The task is to pick, from 10 crystals that contain aluminium, one with a band gap of 1.28 eV, allowing 0.10 eV either way. The band gap of each candidate is calculated with GLLB-SC in GPAW, one at a time. Before these calculations, the structures had been relaxed with another method, PBEsol.

To guide the search, we can use the mean atomic mass of each candidate, which is already known and given in the table.

| candidate | mean atomic mass (u) |
|---|---|
| Al2InAs2P (P3m1) | 58.27 |
| Al4SbAs2P (I-4) | 51.31 |
| ScAlN2 (P-4m2) | 24.99 |
| Al3GaSb4 (P-43m) | 79.71 |
| MgAl2O4 (spinel) | 20.32 |
| Al7InN8 (Cm) | 25.98 |
| Al2GaSb3 (Imm2) | 81.49 |
| AlAgSe2 (I-42d) | 73.20 |
| ZnAl2S4 (spinel) | 35.37 |
| Al3BAs4 (Amm2) | 48.93 |

Among crystals that contain aluminium, earlier results show that the band gap is mostly smaller when the mean atomic mass is higher. This guided which candidate we tried.

The calculation for AlAgSe2, the first candidate, gives 2.49 eV. We need to bring the value down, so the next crystal should have a higher mean atomic mass. We pick Al2GaSb3 (81.49 u) and get 1.33 eV. This crystal fulfils the target of 1.28 eV. It is the one we were looking for, found after two runs.